The task is to find, among 10 crystals that contain iodine, a crystal whose band gap is 1.62 eV within 0.10 eV. I run r2SCAN+rVV10 in the unnamed code for one candidate after another. The mean atomic mass of each candidate is already known and listed below.

```
candidate,structure,mean atomic mass (u)
BeI2,CdI2 type,87.6
KI,rock salt,83.0
CuI,Cmcm,95.2
HgI2,2H-MoS2 type,151.5
KI,zinc blende,83.0
NiI2,R-3m,104.2
PbI2,R-3m,153.7
CsPbI3,cubic perovskite,144.2
GaI3,P2_1/c,112.6
MgI2,CdI2 type,92.7
```

I choose the candidates using a trend from earlier results: among crystals that contain iodine, the band gap is mostly smaller where the mean atomic mass is higher. The first candidate is BeI2, and its band gap comes out as 2.80 eV. The result is above the target. I therefore choose GaI3, with a higher mean atomic mass of 112.6 u, and get 2.46 eV. This is too high, so I take a crystal with a higher mean atomic mass next: CsPbI3, whose mean atomic mass is 144.2 u. It gives 1.58 eV. With this result I have found the crystal I was looking for.